The question here is at which biaxial strain in the (111) plane the maximum zone-centre phonon frequency without LO shift of InP (zinc blende) reaches 301.18 cm⁻¹, to within 0.60 cm⁻¹. We answer it with PBEsol calculations in VASP. The available settings are -1, 0, +1 and +2 %. Any answer therefore has to be one of these values.

A first run at 0 % returns 295.47 cm⁻¹. The value is too low so far. Since one result says nothing about the direction, we try a second setting, -1 %, and obtain 301.53 cm⁻¹. This meets the target within the tolerance, and the search stops here. All together, two runs were made.